We look for the biaxial strain in the (001) plane at which Ni3Pt3Si2Ge (I-4m2) has a volume per atom of 14.872 Å³, within 0.010 Å³, and run PBE calculations in CP2K 2026.2 to find it. A run is possible at -0.75, 0, +0.75 and +1.5 %, and at no setting in between or beyond.

At 0 %, the first calculation yields 14.783 Å³. So far the result is too low. Because stretching a crystal usually gives it more volume, the next run uses +1.5 % and obtains 14.942 Å³. Drawing a straight line through the last two results, we expect the target at about +0.84 %. The run at +0.75 %, the nearest option, yields 14.870 Å³. This value falls within the tolerance of the target, so the search ends here after three runs.

All runs mentioned above appear in the table below, from first to last.

| strain (%) | volume per atom (Å³) |
|---|---|
| 0 | 14.783 |
| 1.5 | 14.942 |
| 0.75 | 14.870 |